The ionisation energy of films with (010) faces and the choice of one crystal to match a target

The target was an ionisation energy of 6.4 eV, with a tolerance of 0.1 eV, and the candidates were 11 films with (010) faces. Each run used HSEsol in VASP 6.6.1 and covered a single candidate. All crystal structures had been relaxed beforehand with r2SCAN. The band gap of each candidate was already known from earlier calculations and is listed below.

| candidate | crystal structure | film | band gap (eV) |
|---|---|---|---|
| Ga2In2SbAs3(010) | Cm | 6.3 Å | 0.77 |
| Li2TiO3(010) | C2/c | 12.8 Å | 3.37 |
| BaAg2SnS4(010) | I222 | 7.1 Å | 2.69 |
| MgZn2CdO4(010) | Amm2 | 8.0 Å | 0.65 |
| ZnHg2Te3(010) | Imm2 | 13.8 Å | 1.22 |
| Cd2Hg3Te3Se2(010) | Cm | 9.2 Å | 1.53 |
| Cd2Pb3Se5(010) | C2/m | 12.0 Å | 1.64 |
| Sc2HfGeO7(010) | Cm | 13.2 Å | 5.55 |
| TiGeO4(010) | Cmmm | 13.0 Å | 2.83 |
| GaIn2Sb3(010) | Imm2 | 20.3 Å | 0.74 |
| HfSnO4(010) | Pnc2 | 9.8 Å | 3.95 |

Among films with (010) faces, earlier results showed that the ionisation energy was mostly higher where the band gap was larger. The search followed this trend.

A first run was made for GaIn2Sb3(010), giving 4.9 eV. The last value fell short of the target, so BaAg2SnS4(010), with its larger band gap of 2.69 eV, was calculated next, giving 6.4 eV. The value was close enough to 6.4 eV, and the search stopped with this crystal.